Finding a target mean nearest-neighbour distance among crystals of two elements

The search covers 14 crystals of two elements and looks for a mean nearest-neighbour distance of 2.3546 Å ± 0.0400 Å. Each candidate gets its own SevenNet-l3i5 calculation in SevenNet 0.13.0. The following list shows the mean atomic mass, known for all candidates.

| candidate | structure | mean atomic mass (u) |
|---|---|---|
| TaP | WC type | 105.96 |
| MnNi2 | I4/mmm | 57.44 |
| SiO2 | rutile | 20.03 |
| NbCr2 | cubic Laves | 65.63 |
| CoPd | R-3m | 82.68 |
| Ta2Co | I4/mcm | 140.28 |
| TiPt3 | Cu3Au type | 158.28 |
| ScCo2 | cubic Laves | 54.27 |
| Co5Ir | C2/m | 81.15 |
| NiSi2 | fluorite | 38.29 |
| InAg | Pm | 111.34 |
| ErTl3 | Cu3Au type | 195.10 |
| BSb | zinc blende | 66.28 |
| PdN2 | I4_1/amd | 44.81 |

Earlier results for crystals of two elements show a trend: the mean atomic masses and mean nearest-neighbour distances mostly rise together. This trend steers the choice of the next candidate. The search begins with NbCr2, whose mean nearest-neighbour distance is 2.6016 Å. The result exceeds the target. We move to a lower mean atomic mass and pick NiSi2 (38.29 u), which gives 2.3535 Å. The value falls within the tolerance, which makes this the crystal the search looks for.